## A hunt through crystals of space group R3m that contain arsenic for a target elastic constant C33

Out of 9 crystals of space group R3m that contain arsenic, which one comes to an elastic constant C33 of 128.56 GPa, within 3.00 GPa? We check the candidates one after another with r2SCAN in VASP.

The table below collects the mean nearest-neighbour distance of each candidate, taken from earlier calculations.

```
candidate	mean nearest-neighbour distance (Å)
Al3GaAs3P	2.42
B2SbAs	2.12
Al3GaSbAs3	2.49
InCdAsTe	2.69
In2SbAs	2.70
GaInAs2	2.50
GaCdAsSe	2.50
GaAlAs2	2.46
Al3GaBiAs3	2.49
```

Among crystals of space group R3m that contain arsenic, a larger mean nearest-neighbour distance has mostly gone together with a lower elastic constant C33 in earlier results. That helps decide which candidate to try.

1. We start with InCdAsTe, which comes out at 88.64 GPa.
2. The result is below the target, so we turn to a crystal with a smaller mean nearest-neighbour distance, namely GaInAs2 (2.50 Å), which gives 129.02 GPa.

So GaInAs2, with 129.02 GPa, is a crystal that meets the target. It took two runs.